### Crystals of space group I4_1/amd: selection by elastic constant C44

Which of 10 crystals of space group I4_1/amd has an elastic constant C44 of 45.30 GPa, within 7.00 GPa? The elastic constant C44 is calculated with PBEsol in the unnamed plane-wave code, one candidate at a time.

The formation energy of every candidate is known from previous calculations and is tabulated as follows.

```
candidate,formation energy (eV/atom)
ThGeO4,-2.8377
BSbO4,-1.7186
ThSiO4,-3.4192
La2BiTe,-1.3517
Co3Ni2Pt,-0.0255
TaB2,-0.7047
MnB,-0.5414
HfO2,-3.5260
CaHfN2,-1.6015
TiNbC2,-0.8199
```

Within crystals of space group I4_1/amd, earlier data show that crystals with a higher formation energy mostly also have a higher elastic constant C44. This is used to direct the search.

The first candidate is BSbO4, whose elastic constant C44 comes out as 130.40 GPa. As the value is above the target, ThGeO4 is tried next, having a lower formation energy (-2.8377 eV/atom). It yields 52.28 GPa. This lies within the tolerance of the target, and the crystal is the one looked for. The search ends after two runs.